The search concerned InI (single layer): at which biaxial strain in its plane would its ionisation energy be 4.66 eV, within 0.01 eV? It was carried out with PBEsol in GPAW. Only the settings -1.6, -0.8, 0, +0.8 and +1.6 % were open to calculation.

The first run, at -1.6 %, gave 4.63 eV. The opening run sat at the limit of the available settings and fell short of the target. With every remaining setting lying on one side, 0 % followed and gave 4.71 eV. The last two runs, joined by a straight line, pointed to about -1.00 %. The next run was therefore made at -0.8 %, the nearest setting available, and gave 4.66 eV. This result met the target of 4.66 eV within the tolerance, which ended the search after three runs.